At which pressure does the lattice parameter a of ZnPb2Te2Se (P3m1) come to 4.18 Å, within 0.01 Å? I tried to answer this with r2SCAN calculations in VASP. The settings available to me were limited to 0, 1.5, 3 and 6 GPa.

I started at 0 GPa and got 4.34 Å. So far the value was too high. It is well established that pressure usually shortens the lattice parameters, so the next setting to try was 3 GPa, and it gave 4.26 Å.

The linear estimate from the last two runs is about 6.0 GPa. The nearest setting I can use is 6 GPa, which gives 4.18 Å. This falls within the tolerance, and I stopped there.